For Al2GaP3 (I-4m2), the strain along [001] under uniaxial stress is varied until the volume per atom is within 0.010 Å³ of 20.122 Å³. All runs use LDA in GPAW 26.7.0. The data set contains runs at -0.8, 0, +0.8 and +1.6 % and at no other settings.

The search starts at −0.8 %, which gives 20.039 Å³.
0 % is chosen next. The value so far is too low, and stretching a crystal usually gives it more volume. The run with 0 % gives 20.092 Å³.
From the last two points, a straight line predicts the target at about +0.45 %. Running at +0.8 %, the nearest available value, gives 20.145 Å³.
No setting reaches the target. 0 % and +0.8 % are neighbouring settings whose results bracket 20.122 Å³, but neither lies within the tolerance. The closest is +0.8 %, with 20.145 Å³. Linear interpolation between the two results reaches 20.122 Å³ at about +0.45 %.